Finding the pressure at which PtSn2Se6 (P-3m1) reaches a target lattice parameter a

At which pressure does the lattice parameter a of PtSn2Se6 (P-3m1) come to 3.8356 Å, within 0.0020 Å? Calculations with rev-vdW-DF2, run in CP2K, are used to settle this. The available settings are 0, 1.5, 3, 4.5 and 6 GPa, and runs at any other setting are not possible.

At 1.5 GPa, the starting point, the result is 3.8665 Å. It is known that pressure usually shortens the lattice parameters. With the value so far too high, the workflow continues on the side this indicates and calculates 3 GPa, which yields 3.8551 Å. Following a straight line through the previous two runs, the target should lie near 5.6 GPa. The nearest setting that can be used is 6 GPa, and it yields 3.8352 Å. The value is close enough to the target, and the workflow ends the search at this point.